Among 8 elemental crystals, we are looking for one with a c-axis phonon-limited resistivity at 300 K of 36 μΩ cm, within 1 μΩ cm. We compute the c-axis phonon-limited resistivity at 300 K for one crystal after another, using PBEsol in ABINIT.

Each candidate's Fermi velocity is already known from earlier calculations, and the table collects them:

| candidate | mean Fermi velocity (×10⁵ m/s) |
|---|---|
| Au (hcp) | 12.9 |
| Hf (P6/mmm) | 3.6 |
| Os (hcp) | 8.0 |
| K (hcp) | 7.9 |
| Re (hcp) | 5.6 |
| Rh (hcp) | 4.2 |
| Ca (hcp) | 3.2 |
| Au (I4/mmm) | 13.4 |

For elemental crystals, earlier results suggest that a higher Fermi velocity mostly goes with a lower c-axis phonon-limited resistivity at 300 K. That tells us which candidate to try.

Our first choice is K, and we get 6 μΩ cm. With the value below the target, Hf is tried next for its lower Fermi velocity of 3.6 ×10⁵ m/s. The result is 36 μΩ cm. That settles it: this is the crystal we were looking for, found after two runs.